Here, 11 crystals of two elements are candidates for a band gap of 7.06 eV, with a tolerance of 0.20 eV. Their band gaps are calculated singly with G0W0@HSE06, run in VASP 6.6.1, until one fits. Before these calculations, the structures were relaxed with a different method, HSE06+D3.

The mean atomic mass is already known for each candidate and is listed in the following table.

| candidate | mean atomic mass (u) |
|---|---|
| HgBr (I4/mmm) | 140.2 |
| Sb2Te3 (R-3m) | 125.3 |
| HgI (I4/mmm) | 163.7 |
| MoSe2 (P6_3/mmc) | 84.6 |
| GeCl3 (R-3) | 44.7 |
| HgF (I4/mmm) | 109.8 |
| HgCl (I4/mmm) | 118.0 |
| InSe (R3m) | 96.9 |
| Se2C (Pbcn) | 56.7 |
| CO2 (rutile) | 14.7 |
| CS2 (Pbcn) | 25.4 |

Earlier results for crystals of two elements show that those with a higher mean atomic mass mostly have a smaller band gap, and this guides the choice among the candidates.

The search starts with MoSe2, which gives 1.42 eV.

With the value below the target, CO2 is chosen for its lower mean atomic mass of 14.7 u. Its result is 10.99 eV.

Linear estimation gives a mean atomic mass of about 43.4 u for the target. Among the candidates left, GeCl3 lies nearest at 44.7 u, and its result is 7.06 eV.

This crystal is therefore the one sought, and the search ends here.